Which of 13 crystals that contain ruthenium has a net spin moment per atom of 0.595 μB, within 0.030 μB? We calculated the net spin moment per atom one candidate at a time with r2SCAN in VASP 6.6.1. We took structures that had already been relaxed with PBE. The density of states near the Fermi level of every candidate is available from earlier calculations and is collected here.

```json
[
  {"candidate": "AgRuSO", "structure": "R3m", "DOS within 0.2 eV of the Fermi level (states/eV per atom)": 0.434},
  {"candidate": "Sr2RuBiO6", "structure": "P4/mmm", "DOS within 0.2 eV of the Fermi level (states/eV per atom)": 0.215},
  {"candidate": "Sr2HfRuO6", "structure": "I4/m", "DOS within 0.2 eV of the Fermi level (states/eV per atom)": 0.283},
  {"candidate": "Sr2RuPbO6", "structure": "I4/m", "DOS within 0.2 eV of the Fermi level (states/eV per atom)": 0.183},
  {"candidate": "La2RuBiO6", "structure": "R3", "DOS within 0.2 eV of the Fermi level (states/eV per atom)": 0.432},
  {"candidate": "RuSnPb2O6", "structure": "P4/mmm", "DOS within 0.2 eV of the Fermi level (states/eV per atom)": 0.220},
  {"candidate": "CoCuRu2", "structure": "P-6m2", "DOS within 0.2 eV of the Fermi level (states/eV per atom)": 0.820},
  {"candidate": "RbLaRu2O6", "structure": "P4/mmm", "DOS within 0.2 eV of the Fermi level (states/eV per atom)": 0.326},
  {"candidate": "RuBC", "structure": "P-6m2", "DOS within 0.2 eV of the Fermi level (states/eV per atom)": 0.446},
  {"candidate": "Ba2TaRuO6", "structure": "P4/mmm", "DOS within 0.2 eV of the Fermi level (states/eV per atom)": 0.208},
  {"candidate": "Ru6GePb", "structure": "P-6m2", "DOS within 0.2 eV of the Fermi level (states/eV per atom)": 0.906},
  {"candidate": "MnNi3Pt3Ru", "structure": "P4mm", "DOS within 0.2 eV of the Fermi level (states/eV per atom)": 0.632},
  {"candidate": "AgPtRu4", "structure": "P4/mmm", "DOS within 0.2 eV of the Fermi level (states/eV per atom)": 1.184}
]
```

Earlier results for crystals that contain ruthenium show that those with a higher density of states near the Fermi level mostly have a larger net spin moment per atom, which guides the choice among these candidates.

The search began with La2RuBiO6, with a result of 0.100 μB.

The value is below the target, and the next candidate therefore has a higher density of states near the Fermi level. For Ru6GePb, with 0.906 states/eV per atom, the result is 0.605 μB.

Ru6GePb gives 0.605 μB, which meets the target of 0.595 μB after two runs.